At which biaxial strain in the (001) plane does ZnCuAs (half-Heusler) attain a density of 6.856 g/cm³, within 0.005 g/cm³? PET-MAD-S 1.6 calculations in UPET address this. We considered exclusively the values -2, -1, 0, +1 and +2 %.

The first run, at +2 %, gives 6.793 g/cm³. Physical reasoning sets the next step: stretching a crystal usually lowers its density. As the value is too low, the search continues at +1 % and obtains 6.813 g/cm³. A straight line through the last two runs reaches the target near −1.2 %. The nearest available setting, −1 %, gives 6.867 g/cm³. The results at −1 % and +1 % bracket the target. At 0 %, between them, the value is 6.841 g/cm³. Although the target of 6.856 g/cm³ falls between the results for −1 % and 0 %, neither neighbouring setting is within the tolerance. The nearest result, 6.867 g/cm³, comes from −1 %. Interpolating linearly gives an estimate of about −0.6 %.